At which biaxial strain in its plane does the film height of ZrHfSnS6 (single layer) reach 2.84 Å, within 0.01 Å? We answer this with PBE calculations in VASP 6.6.1. We can run calculations at -1.2, 0, +1.2 and +2.4 %, and at no other settings.

At 0 %, the starting point, the result is 2.92 Å. The result lies above the target. To learn which way to go, we add a run at +2.4 %, which gives 2.84 Å. The result falls within the tolerance, which completes the search in two runs.